At which biaxial strain in the (0001) plane does Al2O3 (R-3c) have a mean nearest-neighbour distance of 1.8723 Å? Tolerance 0.0010 Å. Runs use PBEsol in Quantum ESPRESSO. The available settings are -0.8, 0, +0.8 and +1.6 %. Nothing in between can be run.

Started at 0 %. Result: 1.8635 Å. The result is too low. From physics, stretching a crystal usually moves its atoms apart. So the search goes to +1.6 %. It gives 1.8818 Å.

A line through the last two points hits the target near +0.77 %. Closest option is +0.8 %. Got 1.8725 Å. This is within the tolerance of the target. The search ends.